The task is to find the share of O replaced by S that gives ZnO (rock salt) a mean nearest-neighbour distance of 2.1289 Å within 0.0200 Å. Each run is an AM05 calculation in SIESTA. Runs are restricted to the following settings: 0, 25, 50, 75 and 100 %.

Starting at 75 %, the result is 2.4284 Å.

Too high, and one result says nothing about the direction. The next run, at 25 %, gives 2.2426 Å.

The change was in the right direction but fell short, so I continued to 0 %, which gives 2.1212 Å.

With this result inside the tolerance, the search is complete after three runs.

An interpolation between the runs puts the exact value of 2.1289 Å at roughly 1.6 %.